Setting biaxial strain in the (0001) plane to obtain a target minimum direct gap for ZnBe5Cd3Hg3S12 (P31m)

The question was which biaxial strain in the (0001) plane gave ZnBe5Cd3Hg3S12 (P31m) a minimum direct gap of 1.51 eV, within 0.02 eV. It was answered with calculations using HSE06@PBE in GPAW 26.7.0. Before these calculations, the structures had been relaxed with r2SCAN. Runs were possible only at the following settings: -4.5, -3, -1.5 and 0 %.

At 0 %, the first run gave 1.78 eV. A value that was too high came from the first run, which had used the setting at the end of the range. The search therefore continued with -1.5 % on the only side left, and this run gave 1.66 eV.

A linear estimate from the last two runs put the target at about -3.4 %, so the next run was made at the nearest available setting, -3 %. It gave 1.51 eV. This met the tolerance, and no further runs were needed. In total, three runs were made.

The runs are tabulated below in the order in which they were performed.

```
strain (%)  minimum direct gap (eV)
0                              1.78
-1.5                           1.66
-3                             1.51
```